Using PBE in CP2K 2026.2, we search for the share of Ge replaced by P at which Ge4Sn (C2/m) has a density of states near the Fermi level of 0.123 states/eV per atom, to within 0.004 states/eV per atom. Calculations are available only at 0, 4.17, 6.25 and 12.5 %.

The calculation at 6.25 %, the starting point, gives 0.151 states/eV per atom.

This is above the target, and a single run does not show which way to move, so a second run is made at 0 %. It gives 0.078 states/eV per atom.

From the last two runs, a linear estimate puts the target at about 3.9 %. The closest available setting is 4.17 %, which gives 0.125 states/eV per atom.

This value falls within the tolerance, and no further runs are needed.